ScSb (rock salt): matching a target Fermi velocity by varying the strain along [001] under uniaxial stress

We searched for the strain along [001] under uniaxial stress that gave ScSb (rock salt) a Fermi velocity of 7.03 ×10⁵ m/s, within 0.01 ×10⁵ m/s. The calculations used PBE in FLEUR MaX-R8.1. Before these calculations, the structures were relaxed with LDA. The answer had to come from runs at -2, -1, 0, +1 and +2 %. Those were the only settings allowed.

First we tried +2 %. That gave 6.90 ×10⁵ m/s. The first run sat at the edge of the available settings, and its value came out too low. That left one side to search. +1 % came next and gave 6.96 ×10⁵ m/s. We drew a straight line through the last two results. It hit the target near −0.2 %. We ran the closest setting, 0 %, and got 7.01 ×10⁵ m/s. We had moved the right way, though not enough. A run at −2 % gave 7.12 ×10⁵ m/s. The runs at −2 % and 0 % bracketed the target. The next run was at −1 %, in between. It gave 7.07 ×10⁵ m/s. We stopped here. The neighbours −1 % and 0 % gave results on either side of the target of 7.03 ×10⁵ m/s, but both fell outside the tolerance. The closer was 0 %, at 7.01 ×10⁵ m/s. Interpolating linearly between them gave roughly −0.3 %.